The aim is to find, among 11 point defects in crystals that contain aluminium, a crystal whose substitution energy is 1.33 eV within 0.10 eV. Each candidate is calculated in turn with PBEsol in VASP. The following values of distance to the site's neighbours for the candidates come from earlier calculations.

| candidate | crystal structure | defect | mean distance to neighbours (Å) |
|---|---|---|---|
| Al5GaN6 | P31m | Si-doped, cell of 36 atoms | 2.26 |
| AlGa2SbAs2 | P3m1 | Si-doped, cell of 24 atoms | 2.41 |
| Al4RhIr | P4/mmm | Ru-doped, cell of 24 atoms | 2.58 |
| GaAlN2 | Pmc2_1 | Sn-doped, cell of 32 atoms | 2.14 |
| Al7Ga | Cmmm | Zn-doped, cell of 32 atoms | 2.83 |
| Al4BSbAs4 | Cm | Ge-doped, cell of 30 atoms | 2.55 |
| Al3Ga2In3N8 | P3m1 | Cd-doped, cell of 48 atoms | 2.21 |
| Al3Cu2 | I4/mmm | Ge-doped, cell of 25 atoms | 2.80 |
| Al2SiO5 | Pnnm | Ga-doped, cell of 32 atoms | 2.00 |
| Al4Ga2AsP5 | Cm | Pb-doped, cell of 36 atoms | 2.67 |
| Lu2Al8Co | P4/mmm | Nb-doped, cell of 33 atoms | 2.87 |

Earlier results for point defects in crystals that contain aluminium link distance to the site's neighbours and substitution energy: where the distance to the site's neighbours is larger, the substitution energy is mostly lower. This rule guides the search. Sn-doped GaAlN2 comes first. Its substitution energy is 3.29 eV. The result is too high. Next is Si-doped AlGa2SbAs2, whose distance to the site's neighbours is larger at 2.41 Å, and it gives 1.33 eV. This crystal meets the target within the tolerance, which ends the search.